**Pressure required for a target volume per atom in LuF3 (P-3m1)**

The question was at which pressure the volume per atom of LuF3 (P-3m1) reached 12.8 Å³, within 0.1 Å³. It was answered with r2SCAN+D4 calculations in VASP. Runs were available for 0, 4, 8 and 12 GPa, and only for these.

Starting at 0 GPa, the calculation returned 13.2 Å³. The result up to this point was too high, and pressure lowers the volume per atom. The search accordingly moved to 8 GPa, where the value was 12.3 Å³. The straight line through the last two points crossed the target at about 3.6 GPa. At 4 GPa, the nearest setting, the result was 12.7 Å³. Since this met the target within the tolerance, the search was complete after three runs.